Question: which of 16 crystals of space group R3m that contain nitrogen has a Young's modulus of 375.6 GPa, within 10.0 GPa? Method: PET-OMat-S in UPET 0.3.1, one candidate per run.

The table lists the formation energy of each candidate, taken from earlier calculations.

\begin{tabular}{lr}
\hline
candidate & formation energy (eV/atom) \\
\hline
YScAl2N4 & -1.3888 \\
Zr2Nb3C2N3 & -1.1212 \\
HfTi4V2N7 & -1.5496 \\
ZrTi3MoN5 & -1.4451 \\
GaBAsN & -0.2700 \\
YGaIn3N5 & -0.3164 \\
GaIn4N5 & -0.0292 \\
Ga4InN5 & -0.3570 \\
Hf2TiNb2N5 & -1.4701 \\
HfTa2Nb2N5 & -1.0965 \\
YSc2Ga2N5 & -1.0893 \\
Hf2TaNbC2N2 & -1.1528 \\
Y3AlInN5 & -1.1562 \\
HfTi3CN3 & -1.5638 \\
ZnGeN2 & -0.0726 \\
AlGa4P4N & -0.3887 \\
\hline
\end{tabular}

For crystals of space group R3m that contain nitrogen, the Young's modulus mostly falls as the formation energy rises. Earlier results show this. The choice of the next candidate follows it.

The search starts with Zr2Nb3C2N3. The result is 353.5 GPa. The value falls short. Moving to a lower formation energy, the next candidate is Y3AlInN5 (-1.1562 eV/atom). It gives 188.6 GPa. The run for Y3AlInN5 went the wrong way. The formation energy evidently does not settle the outcome by itself. Since the value is below the target, the search moves to a crystal with a lower formation energy, namely HfTi3CN3 (-1.5638 eV/atom), which gives 397.3 GPa. A straight line through the last two results puts the target at a formation energy of about -1.5214 eV/atom. Of the candidates left, HfTi4V2N7 comes nearest, with -1.5496 eV/atom. It gives 371.8 GPa. This crystal is the match. The search took four runs.